Calculations with PBE, run in SIESTA, are used to find the pressure that gives MgTiO3 (I4/mcm) a lattice parameter c of 7.5582 Å within 0.0020 Å. The runs are restricted to the settings 0, 2, 4 and 6 GPa. Intermediate values cannot be computed.

The first run, at 0 GPa, gives 7.5742 Å. It is known that pressure usually shortens the lattice parameters. With the current value too high, this points to 4 GPa as the next setting, which gives 7.5438 Å. From a straight line through the last two points, about 2.1 GPa is expected to meet the target. The nearest setting is 2 GPa, and it gives 7.5587 Å. This agrees with the target of 7.5582 Å within the tolerance. The search stops.